Target: a band gap of 3.945 eV, within 0.080 eV. Candidates: 14 films that contain aluminium. Method: PBE in the unnamed code, one crystal per run.

The table below lists the mean nearest-neighbour distance of each candidate, taken from earlier calculations.

| candidate | crystal structure | film | mean nearest-neighbour distance (Å) |
|---|---|---|---|
| Al3Ga3Sb2As4(010) | Cm | 6.3 Å | 2.5148 |
| AlGa4InN6(010) | Cm | 9.8 Å | 1.9201 |
| AlBAs2(11-20) | R3m | 9.3 Å | 2.1631 |
| Al2O3(100) | Pbcn | 10.6 Å | 1.8485 |
| AlGa5N6(10-10) | P31m | 9.6 Å | 1.9014 |
| Al2GaAsP2(010) | Imm2 | 5.9 Å | 2.3796 |
| AlGaInBSb4(010) | Cm | 8.5 Å | 2.4964 |
| AlBP2(100) | C2/m | 5.9 Å | 2.0112 |
| LiAl(110) | Fd-3m | 6.7 Å | 2.7151 |
| Sc3Al2N5(100) | C2/m | 6.9 Å | 1.9967 |
| TiAl2Ni(100) | I4/mmm | 6.5 Å | 2.5827 |
| Al8SiGeC4(11-20) | – | 7 Å, Ge at the surface | 2.0403 |
| Ti2AlGa(110) | Pmmm | 4.6 Å | 2.7477 |
| Al2CoCu(110) | P4/mmm | 10.2 Å | 2.4710 |

In earlier results for films that contain aluminium, candidates with a larger mean nearest-neighbour distance mostly showed a smaller band gap. That trend guides the selection here.

The calculation for AlBP2(100), our first candidate, returns 0.000 eV. The result falls short, so we pick Al2O3(100), with a smaller mean nearest-neighbour distance of 1.8485 Å. Its result is 3.944 eV. That meets the requirement, and this crystal is the one the search was after. The search took two runs.